**Finding the biaxial strain in the (111) plane that gives Si (diamond) a chosen maximum zone-centre phonon frequency without LO shift**

Let me now determine at which biaxial strain in the (111) plane the maximum zone-centre phonon frequency without LO shift of Si (diamond) equals 510.54 cm⁻¹ to within 1.00 cm⁻¹. I calculate it with PBEsol, running CP2K. Keep in mind that the only settings I am able to compute are -2, -1, 0, +1 and +2 %.

At 0 % I obtain 513.86 cm⁻¹. Too high, then. I do not yet know which way to move, so I try -2 %, which gives 531.80 cm⁻¹.

The direction was wrong, so I turn round and go to +1 %. This gives 509.87 cm⁻¹. This is near enough to 510.54 cm⁻¹, and the search is finished.

For reference, here are all of these runs in the order I carried them out.

| strain (%) | max. phonon at Γ, no LO shift (cm⁻¹) |
|---|---|
| 0 | 513.86 |
| -2 | 531.80 |
| 1 | 509.87 |